Picking a crystal with a set longitudinal speed of sound from crystals that contain gallium

Among 11 crystals that contain gallium, which one reaches a longitudinal speed of sound of 6.286 km/s, within 0.100 km/s? Candidates are calculated one by one with SevenNet-0+D3(BJ) in SevenNet 0.13.0. For each candidate, the volume per atom is available from earlier calculations:

| candidate | volume per atom (Å³) |
|---|---|
| AlGaIn2S6 (P-6m2) | 20.85 |
| La2AlGaO6 (R-3) | 11.40 |
| Al3GaB2P6 (Pm) | 16.97 |
| GaBP2O8 (P-4) | 12.31 |
| LaYAlGaO6 (R3) | 11.10 |
| YScGaN3 (P3m1) | 11.75 |
| AlGa2InSbAs3 (P3m1) | 25.55 |
| Lu4NbGaO10 (Cc) | 14.08 |
| Al2GaInSe6 (R3) | 21.89 |
| MgZnGa4O8 (F-43m) | 10.60 |
| AlGa3In2Sb6 (P3m1) | 30.84 |

Earlier results for crystals that contain gallium show that those with a larger volume per atom mostly have a lower longitudinal speed of sound, which helps guide the choice. The first candidate is MgZnGa4O8, and its longitudinal speed of sound comes out as 6.823 km/s. With the last result too high, Lu4NbGaO10 follows (volume per atom 14.08 Å³, which is larger), and it gives 4.335 km/s. The last two results, joined by a straight line, reach the target at a volume per atom of about 11.35 Å³. So next is La2AlGaO6, with 11.40 Å³, giving 5.995 km/s. Drawing a straight line through the last two points, the target sits near a volume per atom of 10.93 Å³. The closest remaining candidate is LaYAlGaO6 at 11.10 Å³, which gives 6.339 km/s. Close enough: this is the crystal that was wanted.